I am searching for the biaxial strain in the (11-20) plane that brings the volume per atom of ZnCd3Se2S2 (R3m) to 25.18 Å³, within 0.10 Å³. Each run is a Stillinger-Weber calculation in LAMMPS. Runs are possible at -3, -1.5, 0, +1.5 and +3 % and at no other setting.

Starting at 0 %, I get 24.72 Å³. The current value is too low, and stretching a crystal usually gives it more volume. That points me to +1.5 %, which came out at 25.21 Å³. Close enough to 25.18 Å³. Search done. I estimate by interpolation that exactly 25.18 Å³ lies at about +1.41 %.